Screening crystals of space group Fm-3m by their mean nearest-neighbour distance

The goal is a mean nearest-neighbour distance of 2.273 Å, within 0.040 Å, found among 10 crystals of space group Fm-3m. The mean nearest-neighbour distance of each candidate is calculated in turn with PBE in CP2K.

Already known for all candidates is the mean atomic mass, listed below.

```
candidate  mean atomic mass (u)
Li3Ga                     22.64
K2NbSbO6                  38.89
Cs3ScI6                  120.51
LiRePb2O6                 70.35
K3ScI6                    92.37
Ag2SeBr6                  86.02
Cs2GaAgF6                 55.74
K2ReI6                   113.98
Rb3ScI6                  106.28
YPb2BiO6                  80.83
```

In earlier results for crystals of space group Fm-3m, the mean nearest-neighbour distance was mostly larger where the mean atomic mass was higher. This helps decide which candidate to try.

The first candidate is Cs3ScI6. Its mean nearest-neighbour distance comes out at 3.318 Å. Since the result is too high, we turn to Cs2GaAgF6, which has a lower mean atomic mass (55.74 u). It gives 2.260 Å. That matches 2.273 Å within the tolerance, so this is our crystal.